This search looks for a mean nearest-neighbour distance of 2.01 Å, within 0.05 Å, among 13 crystals that contain tin, calculating one candidate at a time with PBEsol in VASP. The mean atomic mass is already known for every candidate:

| candidate | structure | mean atomic mass (u) |
|---|---|---|
| Sn4BS2N | P-3m1 | 70.5 |
| MgZnSn2O6 | R3 | 42.3 |
| TiSnS | P3m1 | 66.2 |
| Cu2HgSnTe4 | Fmm2 | 119.6 |
| Mg2SnSe2S | I4mm | 59.6 |
| KSn | Cmcm | 78.9 |
| TiSnO | P3m1 | 60.9 |
| RbSnI3 | cubic perovskite | 117.0 |
| GeSn2Pb | Pm | 129.3 |
| SiSnS4 | I-4 | 45.8 |
| Ba3Ru2SnO9 | P-3m1 | 58.5 |
| HfGe2SnO6 | I4/m | 53.8 |
| W3SnO8 | Immm | 66.5 |

The choice draws on earlier results for crystals that contain tin: there, a higher mean atomic mass usually comes with a larger mean nearest-neighbour distance.

1. First calculated is Cu2HgSnTe4: 2.62 Å.
2. Too high, so the search moves to a lower mean atomic mass and takes KSn (78.9 u), which yields 3.26 Å.
3. Against the rule of thumb, KSn lands further from the target. The mean atomic mass alone does not decide the outcome, and the search continues. A lower mean atomic mass should lower the result, so MgZnSn2O6 (42.3 u) follows and gives 2.04 Å.

This crystal is the one sought, and the search ends.